The longitudinal speed of sound as a criterion for choosing among crystals of space group P4/mmm

This section searches 14 crystals of space group P4/mmm for a longitudinal speed of sound of 9.33 km/s, with a tolerance of 0.20 km/s. The calculations use MACE-MPA-0 in MACE 0.3.16 and proceed candidate by candidate.

For each candidate, the volume per atom is already known from previous calculations. The table below shows these values.

| candidate | volume per atom (Å³) |
|---|---|
| VCrCN | 8.449 |
| Ba2ZrTaO6 | 14.772 |
| InCu6Sn | 14.416 |
| Ta2CuW | 16.186 |
| LiMg6InO8 | 10.117 |
| CaMgZr2P4 | 19.660 |
| ZnCoTe2 | 21.091 |
| BaSrTa2O6 | 13.745 |
| Co2PdIrSi8 | 14.297 |
| CaRu2PbO6 | 12.531 |
| BaYAg2O5 | 15.095 |
| KLaTiRuO6 | 12.483 |
| LaPb2Bi | 31.099 |
| TiNbC2 | 10.801 |

Among crystals of space group P4/mmm, a larger volume per atom has in earlier results mostly gone together with a lower longitudinal speed of sound. The search draws on this tendency.

We begin with CaMgZr2P4, which gives 6.45 km/s. Since the value is too low, the next candidate should have a smaller volume per atom. For TiNbC2 (10.801 Å³), the result is 9.38 km/s. This meets the target of 9.33 km/s within the tolerance. The crystal sought has been found after two runs.